Among 11 films that contain magnesium, the aim was a surface energy of 0.686 J/m² to within 0.070 J/m². Each candidate was calculated in turn with PBEsol in GPAW. The mean nearest-neighbour distance of each candidate was known from earlier calculations:

| candidate | crystal structure | film | mean nearest-neighbour distance (Å) |
|---|---|---|---|
| MgSc(110) | CsCl type | 7.6 Å | 3.0286 |
| MgTa2O6(001) | P4_2/mnm | 4.6 Å | 1.8703 |
| Mg2Ge(111) | antifluorite | 7.3 Å | 2.7184 |
| CaMg2Bi2(0001) | P-3m1 | 15.2 Å | 2.9442 |
| MgZn2(001) | C2/c | 9.7 Å | 2.7232 |
| MgCuSn(110) | half-Heusler | 6.5 Å | 2.6220 |
| CaMgTe2(11-20) | P3m1 | 9.5 Å | 2.8116 |
| MgO(001) | rock salt | 4.2 Å | 2.1098 |
| MgGeN2(11-20) | R-3m | 8.9 Å | 1.9949 |
| MgTiAu2Ge2(11-20) | R3m | 4.3 Å | 2.5173 |
| LiMgSn(110) | half-Heusler | 6.7 Å | 2.7237 |

In earlier results for films that contain magnesium, the surface energy was mostly lower when the mean nearest-neighbour distance was larger. The candidates were chosen with this in mind.

We started with MgGeN2(11-20), which gave 2.189 J/m².

Too high: the next choice was LiMgSn(110), whose mean nearest-neighbour distance was larger at 2.7237 Å. The result was 0.612 J/m².

From a straight line through the two latest results, the target lay near a mean nearest-neighbour distance of 2.6895 Å. We took Mg2Ge(111), at 2.7184 Å, and obtained 0.646 J/m².

This was the crystal being looked for, and the search ended there.